Crystals of three elements with a prescribed minimum direct gap

The target is a minimum direct gap of 8.12 eV, within 0.09 eV, among 8 crystals of three elements. Each candidate is calculated in turn with PBE0, using VASP. Relaxed structures served as input, obtained beforehand with PBEsol. Below, the candidates appear with their mean atomic mass, which is known in advance.

| candidate | mean atomic mass (u) |
|---|---|
| YCuTe2 (P3m1) | 101.9 |
| La2AsN (P3m1) | 91.7 |
| YPO4 (P6_222) | 30.6 |
| GaCuTe2 (I-42d) | 97.1 |
| Hg4Te3S (Pmm2) | 152.2 |
| CsPbCl3 (I4/mcm) | 89.3 |
| Zn4Te3S (Pmm2) | 84.5 |
| GaInO3 (R3c) | 46.5 |

Within crystals of three elements, earlier results link a higher mean atomic mass to a smaller minimum direct gap in most cases, which guides the choice of candidates.

For YCuTe2, the first candidate, the calculation gives 2.72 eV. Since the result falls short of the target, YPO4 follows, its mean atomic mass being lower at 30.6 u. The result is 8.07 eV. With this result, the crystal sought has been found, and the search stops after two runs.